Which of the crystals of three elements has the required effective electron mass

The aim is to find, among 14 crystals of three elements, one with an effective electron mass of 0.629 mₑ to within 0.020 mₑ. Each candidate was calculated in turn with N12 in VASP 6.6.1. Previous calculations provide the minimum direct gap for every candidate, listed below.

```json
[
  {"candidate": "MgHgTe2 (I-42d)", "minimum direct gap (eV)": 0.802},
  {"candidate": "BaZn3O4 (Cmmm)", "minimum direct gap (eV)": 0.724},
  {"candidate": "Al3BiAs2 (Imm2)", "minimum direct gap (eV)": 0.621},
  {"candidate": "KTlO (C2/m)", "minimum direct gap (eV)": 1.736},
  {"candidate": "MgZn5Se6 (Pmm2)", "minimum direct gap (eV)": 1.599},
  {"candidate": "SrSnO3 (I4/mcm)", "minimum direct gap (eV)": 2.005},
  {"candidate": "MgTiO3 (R3c)", "minimum direct gap (eV)": 3.555},
  {"candidate": "Ga6AsN5 (P31m)", "minimum direct gap (eV)": 1.244},
  {"candidate": "LuAuO2 (P6_3/mmc)", "minimum direct gap (eV)": 2.805},
  {"candidate": "MgZn5Te6 (Pmm2)", "minimum direct gap (eV)": 1.414},
  {"candidate": "BaPdTe (I4_1md)", "minimum direct gap (eV)": 0.437},
  {"candidate": "BaSiO3 (cubic perovskite)", "minimum direct gap (eV)": 2.106},
  {"candidate": "MgHgS2 (R-3m)", "minimum direct gap (eV)": 2.121},
  {"candidate": "CaSiO3 (cubic perovskite)", "minimum direct gap (eV)": 5.538}
]
```

For crystals of three elements, earlier results show that a larger minimum direct gap mostly goes with a larger effective electron mass. The choice of candidate follows this.

We began with Al3BiAs2, which gives 0.065 mₑ.

The result is below the target, so we moved to MgHgS2, whose minimum direct gap is larger at 2.121 eV. It gives 0.292 mₑ.

The value is too low, so the next candidate, LuAuO2, has a larger minimum direct gap (2.805 eV). It yields 0.640 mₑ.

This meets the target of 0.629 mₑ, so it is the crystal in question.